The density of crystals that contain silver and a search for a set value

Among 14 crystals that contain silver, we look for one with a density of 7.66 g/cm³, to within 0.20 g/cm³. Candidates are calculated one after another with MACE-MPA-0+D3(BJ) in MACE.

Each candidate comes with its mean atomic mass, which is already known:

\begin{tabular}{lrr}
\hline
candidate & structure & mean atomic mass (u) \\
\hline
AgAsH4O4 & P2/m & 25.1 \\
RbAgO & I4/mmm & 69.8 \\
K2Ag2SiGeO6 & C2 & 40.9 \\
Cu7AgO4 & P2/m & 51.4 \\
CoAgO2 & R-3m & 49.7 \\
AlGaAg2O4 & R-3m & 47.1 \\
In2CuAgSe4 & I-4 & 89.6 \\
AgCl & wurtzite & 71.7 \\
Ag2O & Pn-3m & 77.2 \\
CuAgSe & Cmcm & 83.5 \\
Li3AgCl4 & Pm-3m & 33.8 \\
GdAgSeO & I4\_1md & 90.0 \\
AgCl & P6\_3/mmc & 71.7 \\
Li7Ag2N3 & R-3m & 25.5 \\
\hline
\end{tabular}

For crystals that contain silver, earlier results link mean atomic mass and density: where the mean atomic mass is higher, the density is mostly higher. This trend guides the choice.

The first candidate is K2Ag2SiGeO6, with a density of 4.53 g/cm³.

Too low, so we move to a higher mean atomic mass. For CuAgSe, with 83.5 u, the result is 7.18 g/cm³.

Below the target: the next choice is GdAgSeO, with a higher mean atomic mass of 90.0 u, giving 7.80 g/cm³.

This crystal is the one sought, and the search ends.